## Picking one crystal from crystals of space group P-4m2 by its maximum zone-centre phonon frequency without LO shift

Target: a maximum zone-centre phonon frequency without LO shift of 345 cm⁻¹, within 8 cm⁻¹, among 13 crystals of space group P-4m2. Calculations run one candidate at a time, with PBE+D3(BJ) in VASP. Known mean atomic mass of each candidate:

| candidate | mean atomic mass (u) |
|---|---|
| GaInSb2 | 107 |
| SiPbS4 | 61 |
| CdHgBr4 | 105 |
| MgHgI4 | 122 |
| AgInTe2 | 119 |
| ZnHgI4 | 129 |
| Al2BiAs | 84 |
| CuHgBr2 | 106 |
| MgHgBr4 | 91 |
| CdHgCl4 | 76 |
| GaInP2 | 62 |
| Al2SbAs | 63 |
| CuAgCl2 | 61 |

Among crystals of space group P-4m2, a higher mean atomic mass has mostly gone with a lower maximum zone-centre phonon frequency without LO shift in earlier results, so that guides which candidate to try.

SiPbS4 is calculated first and gives 559 cm⁻¹. The value lies above the target. A higher mean atomic mass is called for, and GaInSb2, at 107 u, gives 202 cm⁻¹. Following a straight line through the last two results, a mean atomic mass of about 89 u should fit. MgHgBr4, with 91 u, is the nearest remaining and gives 327 cm⁻¹. A linear estimate from the last two results points to a mean atomic mass near 89 u. The closest remaining candidate is Al2BiAs, at 84 u, which gives 343 cm⁻¹. Close enough to 345 cm⁻¹, so this crystal is the one looked for.